Goal: an ionisation energy of 5.518 eV, within 0.070 eV, among 11 films that contain sulfur. Candidates are calculated singly with PBE+D3 in CP2K. The crystal structures had been relaxed with PBEsol before these calculations.

Before the search, the band gap of each candidate is known from previous calculations, as listed below.

| candidate | crystal structure | film | band gap (eV) |
|---|---|---|---|
| KHS(010) | P2_1/m | 9.7 Å | 3.16 |
| ZnHg2Te2S(010) | Imm2 | 8.8 Å | 0.55 |
| CdSO4(100) | Pmn2_1 | 9.8 Å | 2.99 |
| Li2Ga2Se3S(010) | Cm | 3.9 Å | 2.77 |
| Zn3Cd2Te2S3(11-20) | R3m | 4.1 Å | 2.55 |
| Zn2SeS(11-20) | P3m1 | 7.8 Å | 2.48 |
| ZnS(11-20) | R3m | 5.7 Å | 2.79 |
| KCu3S2(100) | C2/m | 13.2 Å | 0.25 |
| Hg2SeS(11-20) | P3m1 | 4.3 Å | 1.58 |
| Na3PS4(001) | I-43m | 6.9 Å | 2.60 |
| Mg2ZnS3(11-20) | P-3m1 | 3.6 Å | 2.03 |

For films that contain sulfur, earlier results link band gap and ionisation energy: where the band gap is larger, the ionisation energy is mostly higher. This trend guides the choice. The first candidate is ZnHg2Te2S(010), with an ionisation energy of 4.625 eV. Too low, so we move to a larger band gap. For Mg2ZnS3(11-20), with 2.03 eV, the result is 5.546 eV. Its value matches the target of 5.518 eV within the tolerance, so this is the crystal we were looking for.